### ZnSe (zinc blende): setting the minimum direct gap by strain along [110] under uniaxial stress

Calculations with PBEsol, run in Quantum ESPRESSO, are used to find the strain along [110] under uniaxial stress at which ZnSe (zinc blende) has a minimum direct gap of 1.121 eV to within 0.009 eV. Runs can be performed only at 0, +1.5, +3 and +4.5 %.

The first run, at +4.5 %, gives 1.062 eV. The search began at one end of the range, where the value came out too low. Moving to the only side left, +3 % gives 1.117 eV. That meets the target of 1.121 eV within the tolerance, and the search stops after two runs.